**Screening sheets that contain molybdenum for a target ionisation energy**

One candidate at a time, rev-vdW-DF2 runs in Quantum ESPRESSO look for a crystal among 10 sheets that contain molybdenum with an ionisation energy of 5.495 eV, within 0.100 eV. From earlier calculations, the candidates have the following band gaps:

<table>
<tr><th>candidate</th><th>form</th><th>band gap (eV)</th></tr>
<tr><td>MoSnO5</td><td>2 layers</td><td>2.36</td></tr>
<tr><td>CdMoTeO6</td><td>2 layers</td><td>3.03</td></tr>
<tr><td>WMoS4</td><td>single layer</td><td>1.77</td></tr>
<tr><td>Hg2MoO4</td><td>2 layers</td><td>1.99</td></tr>
<tr><td>MoTe2</td><td>turned 180°, Te over a hollow</td><td>1.08</td></tr>
<tr><td>MoS2</td><td>5 layers</td><td>0.97</td></tr>
<tr><td>WMoTe4</td><td>3 layers</td><td>0.90</td></tr>
<tr><td>WMoBr4O4</td><td>single layer</td><td>0.97</td></tr>
<tr><td>WMoTe2Se2</td><td>single layer</td><td>1.27</td></tr>
<tr><td>MoSe2</td><td>single layer</td><td>1.51</td></tr>
</table>

The choice is guided by earlier results for sheets that contain molybdenum: a larger band gap has mostly come with a higher ionisation energy.

First candidate: Hg2MoO4, with an ionisation energy of 7.086 eV.

To come down, the next choice is MoTe2, whose band gap of 1.08 eV is smaller. It gives 5.122 eV.

A straight line through the two latest results reaches the target at a band gap of about 1.25 eV. Next is WMoTe2Se2, the closest left at 1.27 eV, giving 5.087 eV.

Against the rule of thumb, WMoTe2Se2 lands further from the target. The band gap alone does not decide the result, and the search continues. To go up, the next choice is MoSe2, whose band gap of 1.51 eV is larger. It gives 5.540 eV.

This is the crystal that was wanted, and the search ends.